Question: at which biaxial strain in the (0001) plane does the mean nearest-neighbour distance of TaN (WC type) reach 2.244 Å, within 0.002 Å? Calculations with PBE in CP2K are used to answer it. Runs are possible only at the following settings: -1.5, 0, +1.5 and +3 %.

At 0 %, the first calculation yields 2.228 Å. So far the result is too low. It is known that stretching a crystal usually moves its atoms apart. The next setting is therefore +1.5 %, and it yields 2.243 Å. This meets the target of 2.244 Å within the tolerance, and the search is complete after two runs.